Using MACE 0.3.16 with MACE-MPA-0, we calculate the bulk modulus of 12 crystals that contain indium, one at a time, until one reaches 70.1 GPa within 5.0 GPa. For each candidate, the formation energy is already known from earlier calculations:

| candidate | formation energy (eV/atom) |
|---|---|
| TiAlIn2SbAs3 (Cm) | −0.178 |
| ScInO2 (P6_3/mmc) | −2.593 |
| AlGaInP3 (Pc) | −0.412 |
| Al2GaIn3Cu6O12 (P-31m) | −1.538 |
| AlInSiGeO7 (P1) | −2.396 |
| Y2Sc2AlInSb6 (P2/m) | −0.565 |
| Hf5InN6 (C2/m) | −1.395 |
| Ga2In2SiO8 (C2/m) | −2.033 |
| Sc2GaInO6 (R-3) | −2.728 |
| GaInP2 (P3m1) | −0.293 |
| Al2InAsP2 (P3m1) | −0.442 |
| MgAlInO4 (R3m) | −2.548 |

Earlier results for crystals that contain indium show that those with a higher formation energy mostly have a lower bulk modulus, which guides our choice among them. The first candidate is Hf5InN6, with a bulk modulus of 249.7 GPa. The result is above the target. Next is TiAlIn2SbAs3, with a higher formation energy of −0.178 eV/atom, giving 39.4 GPa. Drawing a straight line through the latest two results gives a formation energy of about −0.356 eV/atom. We calculate AlGaInP3 (−0.412 eV/atom) and obtain 81.5 GPa. The last two results point, on a straight line, to a formation energy of about −0.349 eV/atom. The nearest remaining crystal is GaInP2, with −0.293 eV/atom, giving 68.2 GPa. This crystal fits the search, and no further candidates need to be checked.